The aim is to find, among 9 magnesium-doped crystals, one whose change in volume per atom comes to −0.44 %, within 0.06 %. I ran r2SCAN+D4 in the unnamed code for one candidate at a time.

Earlier calculations give the distance to the site's neighbours for all candidates. I list them below.

| candidate | crystal structure | defect | mean distance to neighbours (Å) |
|---|---|---|---|
| AlInP2 | P-4m2 | Mg-doped, cell of 32 atoms | 2.5099 |
| CdSe | rock salt | Mg-doped, cell of 54 atoms | 2.7809 |
| AlGaInP3 | P3m1 | Mg-doped, +1% biaxial strain in the (0001) plane, cell of 24 atoms | 2.4887 |
| LiO | P6_3/mmc | Mg-doped, cell of 32 atoms | 1.9992 |
| Bi2Te2S | R-3m | Mg-doped, cell of 35 atoms | 2.8406 |
| Al4Ga2As3P3 | P3m1 | Mg-doped, cell of 48 atoms | 2.4801 |
| ZnSiO3 | Ibam | Mg-doped, cell of 40 atoms | 1.9228 |
| InP | rock salt | Mg-doped, cell of 32 atoms | 2.7435 |
| Ga3InSb4 | Cm | Mg-doped, cell of 32 atoms | 2.7295 |

In my earlier results for magnesium-doped crystals, those with a larger distance to the site's neighbours mostly have a smaller change in volume per atom. I used this to guide the choice, but only within magnesium-doped crystals.

First I calculated Mg-doped Al4Ga2As3P3 and got 0.66 %. Since the result was too high, the next candidate needed a larger distance to the site's neighbours. I chose Mg-doped InP, with 2.7435 Å, and got −0.45 %. With this result within the tolerance, the search is over after two runs, and this is the crystal I was after.